Finding a target ionisation energy among films with (110) faces

I look among 10 films with (110) faces for one with an ionisation energy of 6.2 eV, within 0.1 eV. Each candidate is calculated separately with r2SCAN in GPAW. The table below lists the band gap of each candidate, taken from earlier calculations.

```
candidate     crystal structure                    film  band gap (eV)
AlSb(110)           zinc blende                   8.7 Å           1.05
NaBr(110)             rock salt                   4.2 Å           4.65
TiRhAs(110)                   –  8 Å, As at the surface           0.15
LiI(110)              rock salt                   4.3 Å           4.56
TiCoBi(110)        half-Heusler                  10.5 Å           0.35
MgSnAs2(110)              I-42d                  10.8 Å           1.08
Ge3C2(110)                 Imm2                  11.4 Å           0.29
GeO2(110)                 I-42d                   9.0 Å           2.93
SiO2(110)                C222_1                  13.1 Å           2.74
TiCoSb(110)        half-Heusler                  12.5 Å           0.34
```

I choose the candidates using a trend from earlier results: among films with (110) faces, the ionisation energy is mostly higher where the band gap is larger.

Starting with AlSb(110), I find 5.1 eV.

Since the value is too low, I move to SiO2(110), whose band gap is larger at 2.74 eV. The result is 7.1 eV.

The result is above the target. I therefore choose MgSnAs2(110), with a smaller band gap of 1.08 eV, and get 5.4 eV.

At this point I have to report that the search found nothing. From the rule I followed and the results collected, the band gap of the wanted crystal should lie between 1.08 eV and 2.74 eV. No candidate still on my list has a band gap in that range. For comparison, the closest result was MgSnAs2(110)'s, 5.4 eV.